## A search over crystals that contain manganese for a given net spin moment per atom

Among 9 crystals that contain manganese, I looked for one with a net spin moment per atom of 0.28 μB to within 0.04 μB. The calculations were done with WC in Elk, one candidate at a time. The relaxation of the structures was done separately, with PBEsol, before these calculations.

For reference, these are the densities of states near the Fermi level of the candidates, known from earlier calculations:

```
candidate   structure  DOS within 0.2 eV of the Fermi level (states/eV per atom)
MnAl2        fluorite                                                       0.83
MnZn3      Cu3Au type                                                       0.56
MnFe2Si       Heusler                                                       1.00
MnTe        NiAs type                                                       0.45
MnS         NiAs type                                                       0.37
Ti3MnS6           R-3                                                       0.45
BaMn2Pb2       I4/mmm                                                       0.41
MnCo        CsCl type                                                       0.89
MnZnTe2          R-3m                                                       0.51
```

Among crystals that contain manganese, a higher density of states near the Fermi level has mostly gone with a larger net spin moment per atom in earlier results. That helped decide which candidate to try. The first candidate was MnS, with a net spin moment per atom of 0.00 μB. Since the result is below the target, I moved to a higher density of states near the Fermi level and took Ti3MnS6 (0.45 states/eV per atom), which gave 0.29 μB. Since that is close enough to 0.28 μB, this crystal is the one the search was meant to find, and the search ends after two runs.